Which of 12 crystals that contain tantalum has a mean nearest-neighbour distance of 2.30 Å, within 0.03 Å? To find out, the mean nearest-neighbour distance is calculated for one candidate at a time with SevenNet-0 in SevenNet. We already have the mean atomic mass for all candidates, and it is listed below.

```
candidate    structure  mean atomic mass (u)
TaV2MoO8            Cm                 42.23
TaSbSe5           Cmcm                 99.65
TaVS5             Amm2                 56.03
Li2TaSe2         P-4m2                 70.55
Ta3Nb2CrN6          P3                 72.06
Ti2TaVO8            P1                 37.97
ScTa2GaO8         Imm2                 50.38
TaNb3C2N2         C2/m                 63.96
TaNbO5            I4mm                 50.55
Ti2Ta2Co5Ni     P4/mmm                 81.10
Hf6TaNbC8         C2/m                 90.06
TaNbW4           F-43m                168.20
```

Since earlier results for crystals that contain tantalum show that a higher mean atomic mass mostly goes with a larger mean nearest-neighbour distance, the mean atomic mass of each candidate serves as a guide in choosing which one to try.

1. We start with Ti2TaVO8, for which the calculation gives 1.93 Å.
2. The result falls short of the target. We therefore choose Hf6TaNbC8, with its higher mean atomic mass of 90.06 u, and the calculation gives 2.29 Å.

Because this result meets the target of 2.30 Å within the tolerance, this crystal is the one the search was after.